### Which biaxial strain in the (0001) plane gives SiO2 (P3_121) the wanted volume per atom

The aim was to find the biaxial strain in the (0001) plane at which the volume per atom of SiO2 (P3_121) reached 12.1 Å³, within 0.1 Å³. Calculations with MS2 in VASP were used. Runs were possible only at -3, -2, -1 and 0 %.

The first run, at 0 %, gave 12.8 Å³. It is known that stretching a crystal usually gives it more volume. Because the current value was too high, −1 % was chosen next. It gave 12.6 Å³.

A straight line through the two latest runs gave about −3.5 % for the target, so the next run was at −3 %, the closest available. It gave 12.1 Å³. This was close enough to 12.1 Å³ to end the search. In total it took three runs.

For reference, each run is listed below in order of execution.

```
strain (%),volume per atom (Å³)
0,12.8
-1,12.6
-3,12.1
```